# Finding the pressure that gives BaCaHf2O6 (P4/mmm) a desired minimum direct gap

The aim here is to find the pressure at which BaCaHf2O6 (P4/mmm) has a minimum direct gap of 3.732 eV to within 0.005 eV. We address this with PBE in GPAW 26.7.0. Runs are available at 0, 3, 6 and 9 GPa and at no other settings.

At 0 GPa, the starting point, the result is 3.663 eV.

Because the first run was already at a limit of the range and came out too low, the remaining choices all fall on one side. 6 GPa was next in line and produced 3.729 eV.

The result falls within the tolerance, so this setting is the one we keep.